At what biaxial strain in the (001) plane does the mean nearest-neighbour distance of WSeS (Pm) reach 2.4288 Å, within 0.0010 Å? This is determined by calculations with PET-MAD-S 1.6+D3(BJ) in UPET 0.3.1. Only the settings -3.6, -2.4, -1.2 and 0 % are available for runs.

A first run is made at 0 %. It gives 2.4438 Å. As stretching a crystal usually moves its atoms apart, and the present result is too high, the setting -2.4 % lies on the appropriate side. Its run gives 2.4284 Å. The target is 2.4288 Å, and this result falls within the tolerance. The search ends after two runs. An interpolation between the runs places the exact target of 2.4288 Å at about -2.34 %.